We searched among 10 crystals of space group R3m for one with a maximum zone-centre phonon frequency without LO shift of 394.23 cm⁻¹, within 20.00 cm⁻¹, calculating the maximum zone-centre phonon frequency without LO shift with PBE in the unnamed plane-wave code for one candidate at a time. Values of the mean nearest-neighbour distance for all candidates are available from earlier calculations and are listed below.

```json
[
  {"candidate": "TaAlWC", "mean nearest-neighbour distance (Å)": 2.3166},
  {"candidate": "ZnSiSb2", "mean nearest-neighbour distance (Å)": 2.6117},
  {"candidate": "InBSbAs", "mean nearest-neighbour distance (Å)": 2.3209},
  {"candidate": "YSc3AlN5", "mean nearest-neighbour distance (Å)": 2.2402},
  {"candidate": "TaAu3Se3S", "mean nearest-neighbour distance (Å)": 2.4732},
  {"candidate": "MgZnTe2", "mean nearest-neighbour distance (Å)": 2.7137},
  {"candidate": "NaLaSeO", "mean nearest-neighbour distance (Å)": 2.6274},
  {"candidate": "TaNbSiC", "mean nearest-neighbour distance (Å)": 2.3256},
  {"candidate": "Mg5Te2S3", "mean nearest-neighbour distance (Å)": 2.5327},
  {"candidate": "Zn2Cd2Te3Se", "mean nearest-neighbour distance (Å)": 2.6814}
]
```

The choice of candidates was guided by earlier results for crystals of space group R3m, in which a larger mean nearest-neighbour distance mostly goes together with a lower maximum zone-centre phonon frequency without LO shift.

The first candidate, ZnSiSb2, gives a maximum zone-centre phonon frequency without LO shift of 342.22 cm⁻¹.

As the value lies below the target, the search continued with Mg5Te2S3, which has a smaller mean nearest-neighbour distance of 2.5327 Å and gives 380.52 cm⁻¹.

This crystal is therefore the one sought, and the search ended after two runs.